Runs with PET-MAD-S 1.6 in UPET 0.3.1 determine at which pressure the mean nearest-neighbour distance of Ta2NbN3 (P-62m) comes to 2.0730 Å, within 0.0008 Å. The available settings are limited to 0, 2, 4 and 8 GPa.

A first run at 0 GPa gives 2.0899 Å. The value so far is too high. Since pressure usually brings the atoms closer together, the next setting is 2 GPa, which gives 2.0856 Å.

A linear estimate from the last two runs gives about 7.9 GPa. The closest setting available is 8 GPa, which yields 2.0732 Å. This satisfies the target within tolerance, and the search ends.